### Identification of a crystal with a specified volume per atom among crystals that contain gallium

Among 11 crystals that contain gallium, a crystal is sought whose volume per atom is 24.7 Å³, to within 0.6 Å³. For this purpose the volume per atom is calculated candidate by candidate with MACE-MPA-0 using MACE 0.3.16.

The table below lists the known mean atomic mass of each candidate.

```
candidate           mean atomic mass (u)
BaLiGaP2 (I-4m2)                    55.2
GaHgS2Cl (P2/m)                     74.0
Ga2HgS4 (I-4)                       66.9
YSc2GaN4 (P4/mmm)                   38.1
AlGa5AsP5 (Cm)                      50.4
ZnGa2GeO6 (P4/mmm)                  37.3
TiGaSb (Fdd2)                       79.8
Ga2In3Sb5 (R3m)                    109.3
Ga3InN4 (Pmmm)                      47.5
VGaO4 (Cmmm)                        30.8
GaAlN2 (Pna2_1)                     31.2
```

The choice is guided by a trend seen in earlier results for crystals that contain gallium: among them, a higher mean atomic mass mostly goes with a larger volume per atom.

A value of 21.2 Å³ results for AlGa5AsP5, the first candidate. The value is too low. The next candidate is therefore BaLiGaP2, whose mean atomic mass is higher, at 55.2 u, and for which 21.9 Å³ is obtained. A linear estimate from the last two results puts the target at a mean atomic mass of about 74.4 u. The closest remaining candidate is GaHgS2Cl (74.0 u), for which 24.9 Å³ is obtained. This crystal is therefore the one that was sought, and the search ends.